### Crystals of space group P4/mmm: screening by density

Which of 15 crystals of space group P4/mmm has a density of 10.68 g/cm³, within 0.30 g/cm³? The density is calculated with MACE-MPA-0 in MACE 0.3.16, one candidate at a time.

The candidates and their mean atomic masses, known in advance:

| candidate | mean atomic mass (u) |
|---|---|
| Mg2ZrTiO6 | 28.4 |
| TaWC2 | 97.2 |
| Al3Co | 35.0 |
| BaEuO2 | 80.3 |
| FeCo6Pt | 75.6 |
| ZrNbCN | 52.5 |
| TiTaPb2O6 | 73.9 |
| ZrAl | 59.1 |
| VWGe4 | 87.6 |
| BaSrBi5Sb | 174.0 |
| KScZr2O6 | 36.2 |
| Ba2NbAlO6 | 49.1 |
| Al2Ni3Cu | 48.9 |
| LiAlAg2 | 62.4 |
| TaWSi2Ge2 | 94.4 |

In earlier results for crystals of space group P4/mmm, those whose mean atomic mass is higher mostly have a higher density. The selection follows this rule, restricted to crystals of space group P4/mmm.

The search begins with Ba2NbAlO6, whose density comes out at 6.07 g/cm³.

The result falls short of the target. Next is TaWC2, whose mean atomic mass is higher at 97.2 u, and it gives 14.95 g/cm³.

By linear estimate from the last two results, the target lies near a mean atomic mass of 74.1 u. The closest remaining candidate, TiTaPb2O6 at 73.9 u, gives 9.25 g/cm³.

Linear estimate: a mean atomic mass of about 79.7 u. The nearest remaining candidate, BaEuO2 (80.3 u), gives 6.83 g/cm³.

Contrary to the rule of thumb, BaEuO2 moves the result away from the target, which shows that the mean atomic mass is not the only factor. The search continues. The next candidate, TaWSi2Ge2, has a higher mean atomic mass of 94.4 u and gives 10.56 g/cm³.

TaWSi2Ge2 meets the target with 10.56 g/cm³, after five runs.